### A target formation energy among crystals of space group R3

Among 11 crystals of space group R3, we look for one with a formation energy of -0.3992 eV/atom within 0.0900 eV/atom. MACE-MPA-0 calculations in MACE handle one candidate after the other.

The table below shows the mean nearest-neighbour distance of each candidate, as found in earlier calculations.

| candidate | mean nearest-neighbour distance (Å) |
|---|---|
| AlGa4In3O12 | 1.975 |
| Zn2CdO3 | 2.032 |
| ScIn3O6 | 2.127 |
| ScAl2Ga5O12 | 1.931 |
| HfCd2SnO6 | 2.106 |
| Pd4Te5S3 | 2.578 |
| Al4Ni3Pt | 2.448 |
| Na2Li2Ta3NbO12 | 1.992 |
| SiGe7 | 2.485 |
| ZnSnBi2O6 | 2.107 |
| In3BiO6 | 2.185 |

Among crystals of space group R3, a larger mean nearest-neighbour distance mostly goes with a higher formation energy, according to earlier results. The search uses this to pick candidates.

We start with In3BiO6, whose formation energy comes out as -1.6101 eV/atom. To raise the value, the next candidate is SiGe7, with a larger mean nearest-neighbour distance of 2.485 Å. It gives 0.1524 eV/atom. A linear estimate from the last two results places the target near a mean nearest-neighbour distance of 2.391 Å. The closest remaining candidate is Al4Ni3Pt, at 2.448 Å, which yields -0.7310 eV/atom. After three runs, the search stops with no crystal found. The results and the search rule place the mean nearest-neighbour distance of the wanted crystal between 2.448 Å and 2.485 Å. No untried candidate lies in this interval. The nearest value comes from Al4Ni3Pt, with -0.7310 eV/atom.